The aim is to find which of 15 crystals that contain arsenic has a minimum direct gap of 0.314 eV, within 0.050 eV. The minimum direct gap is calculated for one candidate at a time with PBE+D4 in CP2K. The crystal structures had been relaxed with PBEsol before these calculations.

Each candidate's mean atomic mass is known in advance and is given in the following table.

| candidate | structure | mean atomic mass (u) |
|---|---|---|
| AlGa4As5 | I-4 | 68 |
| K5AuAs2 | P6_3/mmc | 68 |
| Al3InAs3P | Pm | 56 |
| Na3As2PBr2 | Fmm2 | 51 |
| Al2AsP | Cm | 40 |
| AlGa4InAs2P4 | Cm | 58 |
| Al5Ga2InAs6P2 | Pm | 56 |
| AlGaIn3As5 | Cm | 82 |
| In3AsP2 | I-4m2 | 80 |
| AlGa3As3P | R3m | 61 |
| AgAsS2 | R-3 | 62 |
| Al2Ga2As3P | Cm | 56 |
| Al4Ga4SbAs7 | Pm | 65 |
| SrMg2As2 | P-3m1 | 57 |
| Al5Sb4As | R3m | 70 |

Among crystals that contain arsenic, a higher mean atomic mass has mostly come with a smaller minimum direct gap in earlier results. The search used this to decide which candidate to try.

For the first candidate, Al3InAs3P, the result is 1.257 eV. Since the value is too high, the next candidate is AlGaIn3As5, with a higher mean atomic mass of 82 u. Its result is 0.147 eV. A straight line through the last two results suggests a mean atomic mass near 78 u. Of those remaining, In3AsP2 (80 u) is closest, and it gives 0.323 eV. This crystal is therefore the one the search was looking for.